Solving for the biaxial strain in its plane at which ZrBrN (single layer) reaches a target ionisation energy

The target is an ionisation energy of 7.033 eV for ZrBrN (single layer), within 0.010 eV. The setting to vary is the biaxial strain in its plane. Each run uses HSE06@PBE in GPAW. All structures had been relaxed with LDA before this step. The search is limited to the settings -2, -1, 0, +1 and +2 %.

We start at 0 %. The result is 6.978 eV. The value lies below the target. The direction is not yet known. So we try −2 %, which gives 6.851 eV. A linear estimate puts the target at about +0.9 %. The closest setting we can use is +1 %. This yields 7.037 eV. This is close enough. The search is complete after three runs.